Screening crystals that contain calcium for a target maximum zone-centre phonon frequency without LO shift

The aim is to find which of 14 crystals that contain calcium has a maximum zone-centre phonon frequency without LO shift of 457.17 cm⁻¹, within 20.00 cm⁻¹. The maximum zone-centre phonon frequency without LO shift is calculated for one candidate at a time with PBEsol in GPAW 26.7.0. The mean nearest-neighbour distance of each candidate is known from earlier calculations and is listed below.

| candidate | structure | mean nearest-neighbour distance (Å) |
|---|---|---|
| CaMg2P2 | P-3m1 | 2.642 |
| CaZnHgTe3 | P3m1 | 2.758 |
| Ca2TaBiO6 | Fm-3m | 2.199 |
| Ca3CS | Pm-3m | 2.626 |
| CaLiAs | P-6m2 | 2.698 |
| CaMg2As2 | P-3m1 | 2.723 |
| Ca2Y2As2C | P-6m2 | 2.658 |
| Ca3BiP | Pm-3m | 2.903 |
| CaGeCS | Pmm2 | 2.184 |
| CaMg2Sb2 | P-3m1 | 2.914 |
| Sr2CaO3 | P-3m1 | 2.494 |
| CaLiAlAg | F-43m | 2.929 |
| Ca3BiCl3 | Pm-3m | 2.970 |
| Ca3BiN | Pm-3m | 2.627 |

The candidates are crystals that contain calcium. For such crystals that contain calcium, earlier results link a larger mean nearest-neighbour distance with a lower maximum zone-centre phonon frequency without LO shift in most cases. The choice relies on this link. The search starts with CaGeCS, which gives 667.09 cm⁻¹. The result is too high, so the next candidate has a larger mean nearest-neighbour distance: Sr2CaO3, at 2.494 Å. It gives 466.23 cm⁻¹. After two runs, Sr2CaO3 gives 466.23 cm⁻¹ and meets the target.